The goal is a crystal with a change in volume per atom of 1.2 %, within 0.2 %, from among 11 boron-doped crystals that contain nitrogen. Each candidate is computed separately using r2SCAN in VASP.

For each candidate, the distance to the site's neighbours is already available from previous calculations.

| candidate | crystal structure | defect | mean distance to neighbours (Å) |
|---|---|---|---|
| SiGe5N8 | R-3m | B-doped, cell of 28 atoms | 1.73 |
| Hf3CN2 | P-3m1 | B-doped, cell of 24 atoms | 2.29 |
| Si3Sn3N8 | Pm | B-doped, cell of 28 atoms | 1.64 |
| MgSiN2 | Pna2_1 | B-doped, cell of 32 atoms | 1.61 |
| TiTaCN | R3m | B-doped, cell of 28 atoms | 2.18 |
| Si5SnN8 | Pm | B-doped, cell of 28 atoms | 1.68 |
| HfNbCN | R3m | B-doped, cell of 28 atoms | 2.27 |
| Nb3AlCN3 | Pmm2 | B-doped, cell of 32 atoms | 2.20 |
| W4MoN5 | P-6m2 | B-doped, cell of 40 atoms | 2.20 |
| Si2N2O | Cmc2_1 | B-doped, cell of 30 atoms | 1.56 |
| Hf4CN2 | I-4m2 | B-doped, cell of 35 atoms | 2.31 |

In earlier results for boron-doped crystals that contain nitrogen, the distance to the site's neighbours and the change in volume per atom mostly rise together: a larger distance to the site's neighbours comes with a larger change in volume per atom. The search uses this.

For the first candidate, B-doped TiTaCN, the calculated change in volume per atom is 0.6 %. A value below the target calls for a larger distance to the site's neighbours. The choice is B-doped Hf3CN2, whose distance to the site's neighbours is 2.29 Å, and its result is 1.7 %. By a linear estimate from the last two results, the target corresponds to a distance to the site's neighbours near 2.24 Å. B-doped HfNbCN, with 2.27 Å, is the closest remaining candidate and gives 1.1 %. This crystal is the one sought, and the search ends.